The aim is to find the pressure at which the density of Mo (bcc) reaches 10.339 g/cm³, within 0.030 g/cm³. Calculations with TPSS in VASP are used to answer this. At settings other than 0, 5, 10 and 20 GPa, no runs could be done.

We start at 10 GPa, which gives 10.519 g/cm³. Up to this point the value was too high. It is known that pressure raises the density, so the search moved to 5 GPa and obtained 10.349 g/cm³. The result lies close enough to 10.339 g/cm³ to count as a match, and the search stopped here.